The question here is at which pressure the band gap of Y2ScInN4 (R3m) reaches 0.796 eV, within 0.004 eV, and we answer it with PBE calculations in CP2K. The geometries were taken from an earlier relaxation with PBEsol. Only the settings 0, 4, 8 and 16 GPa are available for runs, so the search is limited to these.

At 4 GPa, the first calculation yields 0.817 eV. This is too high, and a single run does not tell us which way to go, so a second run is made at 0 GPa. It gives 0.840 eV. Drawing a straight line through the last two results puts the target near 7.7 GPa, so we run at 8 GPa, the closest setting available, and get 0.796 eV. The result is within the tolerance, which completes the search after three runs.